### Finding the pressure that gives ZnSiBiP (R3m) a chosen change in volume per atom

Using AM05 in SIESTA, I searched for the pressure at which ZnSiBiP (R3m) has a change in volume per atom of -1.0 %, with a tolerance of 0.1 %. For this part of the report, the only settings that could be modelled were 0.5, 1, 1.5 and 2 GPa.

A first run was made at 2 GPa, and the result is -3.9 %. The first run used the setting at one end of the available range, and the value it gave was too low. This meant that only the settings on one side of it were left to try, so the next run used 1 GPa, which gave -2.0 %. The last two runs, joined by a straight line, point to about 0.47 GPa. At 0.5 GPa, the closest setting to that, the value is -1.0 %. This lies close enough to the target of -1.0 %, and the search was therefore stopped after three runs.